Question: at which strain along [001] under uniaxial stress does the uniaxial stress of Fe3Co4Pt (Cmmm) come to -2.06 GPa, within 0.30 GPa? I answer it with PBEsol calculations in VASP 6.6.1. I have no settings other than -2.4, -1.2, +1.2 and +2.4 % to work with.

First run, at +1.2 %: 1.59 GPa. I need to correct a value that is too high. Given that more stretching needs more tensile stress, the setting to try is -2.4 %. It yields -1.91 GPa. This result is within the tolerance, so no further runs are needed.